## The band gap of crystals that contain chlorine: selection of a crystal with the wanted value

The search covers 10 crystals that contain chlorine, with a target band gap of 1.030 eV and a tolerance of 0.200 eV. Calculations are made with LDA in FLEUR, one candidate at a time. All structures had been relaxed with PBEsol before the values were calculated. The following table gives the mean atomic mass of each candidate, known in advance.

| candidate | mean atomic mass (u) |
|---|---|
| Cs3KIBrCl2 (P4/mmm) | 89.44 |
| Ag3ClF2 (I4/mmm) | 66.18 |
| LiInCl4 (R-3m) | 43.93 |
| Li3BrCl2 (I4/mmm) | 28.60 |
| PbCl2 (rutile) | 92.70 |
| LiCl (rock salt) | 21.20 |
| Ce2AsICl2 (P4mm) | 92.16 |
| BaZnCl2F2 (R-3m) | 51.93 |
| Ag3Cl2F (I4/mmm) | 68.92 |
| Na3BrCl2 (Immm) | 36.63 |

In choosing among the candidates, use is made of the observation that, for crystals that contain chlorine, a higher mean atomic mass mostly goes with a smaller band gap.

A band gap of 5.452 eV is obtained for Li3BrCl2, the first candidate. Too high. A higher mean atomic mass is chosen next, that of Ce2AsICl2 (92.16 u), which yields 0.000 eV. Since the value is too low, Cs3KIBrCl2 is calculated next for its lower mean atomic mass of 89.44 u. The result is 3.804 eV. The search was ended without a match. From the results obtained and the rule applied in the search, the wanted crystal is expected to have a mean atomic mass between 89.44 u and 92.16 u, but none of the untried candidates falls in this range. The closest value was found for Ce2AsICl2, at 0.000 eV.